**Setting the net spin moment per atom of Mn3Al (I4/mmm) by varying the biaxial strain in the (001) plane**

For Mn3Al (I4/mmm), we look for the biaxial strain in the (001) plane that brings the net spin moment per atom to 0.28 μB, within 0.01 μB. The runs are done with PBEsol in Quantum ESPRESSO. Runs can only be done at -2, -1, 0, +1 and +2 %. Nothing in between is available.

At 0 %, the first calculation yields 0.36 μB. Too high so far, and one run alone gives no direction. At −1 %, the second run yields 0.38 μB. The value moved away from the target. Turning to the other side, at +1 %, gives 0.32 μB. The linear estimate from the last two runs puts the target near +2.3 %. We run at +2 %, the closest setting, and obtain 0.28 μB. The target of 0.28 μB is met within the tolerance, and the search finishes after four runs.